Using Quantum ESPRESSO 7.5 with PBEsol, we search for the strain along [111] under uniaxial stress that brings the phonon-limited electron mobility at 300 K of ZnTe (zinc blende) to 1383.7 cm²/(V s) within 3.0 cm²/(V s). For the mobility, the bands were fitted to HSE06 in VASP, and the electron–phonon couplings come from a GGA in Quantum ESPRESSO. Calculations are available only at 0, +1, +2 and +3 %.

The run at 0 % returns 1419.7 cm²/(V s). The first run, at an extreme setting, gave a value too high, so only settings on one side remain. +1 % is next and gives 1415.6 cm²/(V s). Moving further in the same direction, to +2 %, yields 1384.5 cm²/(V s). This is within tolerance of the target, and no further runs are needed.